Which of 8 crystals of space group I4mm that contain oxygen has a density of 3.367 g/cm³, within 0.100 g/cm³? Candidates are calculated one at a time with MACE-MPA-0 in MACE.

Below, each candidate is listed with its known mean atomic mass.

| candidate | mean atomic mass (u) |
|---|---|
| ZrHfPb2O6 | 78.01 |
| NbMoO5 | 38.41 |
| SrTi2PbO6 | 48.65 |
| Ca3ZrHfO7 | 41.83 |
| SrSn2PbO6 | 62.82 |
| SrGdCuO4 | 53.20 |
| CaLaAlO4 | 38.57 |
| Ba3HfSnO7 | 68.43 |

We rely on a trend found in earlier results for crystals of space group I4mm that contain oxygen. A higher mean atomic mass there mostly comes with a higher density. This trend informs which candidate to try.

The first candidate is Ba3HfSnO7, with a density of 7.054 g/cm³. The value lies above the target. The next choice is NbMoO5, with a lower mean atomic mass of 38.41 u. It gives 3.381 g/cm³. This crystal is the one that was sought. Its value matches the target of 3.367 g/cm³ within the tolerance.